### Search over biaxial strain in the (0001) plane for a prescribed density in BaTl2 (P6_3/mmc)

Target: a density of 9.32 g/cm³ (tolerance 0.01 g/cm³) for BaTl2 (P6_3/mmc), adjusted through the biaxial strain in the (0001) plane. Method: LDA, SIESTA 5.4.2. Calculations are available only at 0, +0.5, +1 and +1.5 %.

Starting at 0 %, the calculation gives 9.44 g/cm³. The value obtained so far is too high, and stretching a crystal usually lowers its density. The search therefore moved to +0.5 %, where the result is 9.38 g/cm³. The last two results, connected by a straight line, meet the target at about +1.00 %. At +1 %, the closest available setting, the result is 9.32 g/cm³. This is within the tolerance, and the search ends after three runs.